**Screening crystals that contain sodium for a given minimum direct gap**

A minimum direct gap of 1.539 eV, within 0.050 eV, is sought among 10 crystals that contain sodium. Candidates are calculated one after another with LDA in GPAW 26.7.0. Earlier calculations give the mean nearest-neighbour distance of each candidate. The table below lists them.

```json
[
  {"candidate": "NaScO2 (R-3m)", "mean nearest-neighbour distance (Å)": 2.170},
  {"candidate": "NaMgAs (P4/nmm)", "mean nearest-neighbour distance (Å)": 2.735},
  {"candidate": "NaAsSe2 (R3m)", "mean nearest-neighbour distance (Å)": 2.744},
  {"candidate": "NaSnN (P6_3mc)", "mean nearest-neighbour distance (Å)": 2.264},
  {"candidate": "Na2Bi2Se3S (Imm2)", "mean nearest-neighbour distance (Å)": 2.836},
  {"candidate": "NaLaSn2O6 (Fm-3m)", "mean nearest-neighbour distance (Å)": 2.155},
  {"candidate": "Na3PSe4 (I-43m)", "mean nearest-neighbour distance (Å)": 2.477},
  {"candidate": "NaGaTe2 (I-42d)", "mean nearest-neighbour distance (Å)": 2.701},
  {"candidate": "NaSnP (P6_3mc)", "mean nearest-neighbour distance (Å)": 2.681},
  {"candidate": "NaCaP (P-62m)", "mean nearest-neighbour distance (Å)": 2.847}
]
```

Among crystals that contain sodium, a larger mean nearest-neighbour distance mostly goes with a smaller minimum direct gap, according to earlier results. The search made use of this.

1. First, NaCaP is tried. It gives a minimum direct gap of 1.258 eV.
2. The result is below the target. So the next candidate has a smaller mean nearest-neighbour distance: NaMgAs, at 2.735 Å. It gives 1.078 eV.
3. NaMgAs does not follow the rule of thumb. Its result lies further from the target. Other factors besides the mean nearest-neighbour distance play a part. The search continues. To bring the value up, a candidate with a smaller mean nearest-neighbour distance was needed. The choice was NaSnP, at 2.681 Å, and its result was 1.263 eV.
4. This is too low. A crystal with a smaller mean nearest-neighbour distance is next. This is Na3PSe4, with a mean nearest-neighbour distance of 2.477 Å. It gives 0.817 eV.
5. Contrary to the rule of thumb, Na3PSe4 gives a result further from the target. The mean nearest-neighbour distance does not account for everything. The search continues. Since the value falls short, we look for a smaller mean nearest-neighbour distance and choose NaSnN, with 2.264 Å. Its result is 1.568 eV.

The crystal meets the condition. The search took five runs.